Calculations with PW91, run in SIESTA 5.4.2, are used here to find which of 12 crystals of four elements has an effective electron mass of 0.18 mₑ, within a tolerance of 0.02 mₑ, testing one candidate at a time. Here is the band gap for each candidate, as found in earlier calculations.

```
candidate   structure  band gap (eV)
Sr2ZrTiO6      P4/mcc            2.5
Sr2HfPbO6        I4/m            1.8
CaZrAl2O6      P4/mmm            1.7
Na6BrClO2       Fm-3m            2.0
Al4In2As5P         Cm            1.1
Sr6AlGaN6         P-6            0.6
BaSrTi2O6        I4mm            1.8
ZnH2SO5           P-1            4.4
ScZnTlO4          R3m            0.9
Li4H3IO3       P2_1/m            4.4
ZnCdHg2S4          Pm            0.4
Sc2AlInO6          R3            3.3
```

Among crystals of four elements, a larger band gap has mostly gone together with a larger effective electron mass in earlier results, and the search makes use of this.

We start with ZnH2SO5. Its effective electron mass is 0.49 mₑ. This is too high, so the next candidate should have a smaller band gap: Sr2ZrTiO6, with 2.5 eV. It gives 0.78 mₑ. The rule of thumb does not hold for Sr2ZrTiO6, whose result moved away from the target. Other things besides the band gap matter, so the search continues. To bring the value down toward the target, we take ZnCdHg2S4, with a smaller band gap of 0.4 eV. Its result is 0.07 mₑ. A linear estimate from the two latest results suggests a band gap of roughly 0.7 eV. Among those not yet tried, Sr6AlGaN6 is nearest, with 0.6 eV. Its result is 0.19 mₑ. With this, the target of 0.18 mₑ is met within the tolerance, and the search among the crystals is over.